Finding the strain along [110] under uniaxial stress that gives LuVS4 (I4_1/amd) a chosen volume per atom

What strain along [110] under uniaxial stress brings the volume per atom of LuVS4 (I4_1/amd) to 22.35 Å³? We accept anything within 0.01 Å³ and find it with PBEsol calculations in VASP. The settings we can run are -3, -2, -1 and 0 %, and those are the only ones available to us.

The first run is at 0 %, and it gives 22.38 Å³. The value so far is too high. We know that stretching a crystal usually gives it more volume, so the next setting should be on the side this points to. That is -2 %, and it gives 22.31 Å³.

The linear estimate from the last two runs is about -0.9 %. We take -1 %, the nearest setting we have, which gives 22.35 Å³. This is close enough to 22.35 Å³, and we can stop after three runs.